### Finding the share of K replaced by Cs that gives KS (P-62m) a target band gap

The band gap of KS (P-62m) depends on the share of K replaced by Cs. Which share of K replaced by Cs gives 1.481 eV, within 0.004 eV? PBEsol calculations in PySCF are used to find out. Relaxation of the structures was done earlier, with r2SCAN. Runs are available only at 0, 16.7, 50, 83.3 and 100 %.

First run: 0 %, giving 1.304 eV. The first run used the setting at the end of the range, and its value was too low. Only settings on one side remain. The next run uses 50 % and gives 1.469 eV.

Still short of the target, in the right direction. The next run is at 83.3 %, giving 1.479 eV. This meets the target of 1.481 eV. No further runs.